Which of 11 crystals that contain sodium has a formation energy of −2.697 eV/atom, within 0.090 eV/atom? We calculate the formation energy for one candidate at a time with r2SCAN in the unnamed plane-wave code.

Earlier calculations give the mean nearest-neighbour distance of each candidate, as listed below.

```
candidate      structure  mean nearest-neighbour distance (Å)
NaMgBO3             C2/c                                1.679
NaZn2AlTe4         I-42m                                2.680
Na2In             I4/mcm                                3.207
Na12CuAgAu2O8       Amm2                                2.119
NaLiNb2O6             R3                                1.960
BaNaZrBiO6         F-43m                                2.252
Na4Zn4AsP3         P-43m                                2.644
NaLiTeSe            P3m1                                2.822
NaPt4Sb2            R-3m                                2.703
NaSrLaTeO6         F-43m                                2.115
Na2F           CdI2 type                                2.356
```

The choice follows a trend in earlier results for crystals that contain sodium: where the mean nearest-neighbour distance is larger, the formation energy is mostly higher as well. We start with Na4Zn4AsP3, which gives −0.366 eV/atom. Since the value is too high, the next choice is NaMgBO3, with a smaller mean nearest-neighbour distance of 1.679 Å. The calculation returns −2.618 eV/atom. NaMgBO3 meets the target with −2.618 eV/atom, after two runs.